## The thickness of a film with (100) faces at which CsClO3 (Pmn2_1) reaches a chosen mean nearest-neighbour distance

The mean nearest-neighbour distance of CsClO3 (Pmn2_1) depends on the thickness of a film with (100) faces, and the task is to find the setting at which it equals 1.8432 Å within 0.0005 Å. All calculations use PBE in VASP 6.6.1. The calculations are possible at the settings 6.6, 9.8, 13.1 and 16.4 Å and at no others.

The search begins at 13.1 Å, where the result is 1.8451 Å. The value lies above the target. Since one run alone does not indicate the direction to take, a second calculation is done at 9.8 Å, which gives 1.8433 Å. This is close enough to the target to end the search, which took two runs in total.